### Determination of the share of Ga replaced by Al at which GaAs (zinc blende) reaches a specified transverse speed of sound

This entry records the search for the share of Ga replaced by Al at which the transverse speed of sound of GaAs (zinc blende) reaches 2.536 km/s, within 0.030 km/s. Each run is a MACE-MPA-0 calculation performed in MACE. Calculations are available only at the following settings: 0, 25, 50, 75 and 100 %.

At 25 %, the initial calculation yields 2.672 km/s. Being too high, this value calls for a second run, since the direction cannot be inferred from one point. At 75 % the result is 2.951 km/s.

The straight line defined by the last two runs meets the target at approximately 1 %. The next run is therefore made at 0 %, the nearest available setting, giving 2.556 km/s. This lies within the tolerance around the target of 2.536 km/s, and the search ends after three runs.

Each of the preceding runs appears below, listed in the order of calculation.

\begin{tabular}{lr}
\hline
share replaced (\%) & transverse speed of sound (km/s) \\
\hline
25 & 2.672 \\
75 & 2.951 \\
0 & 2.556 \\
\hline
\end{tabular}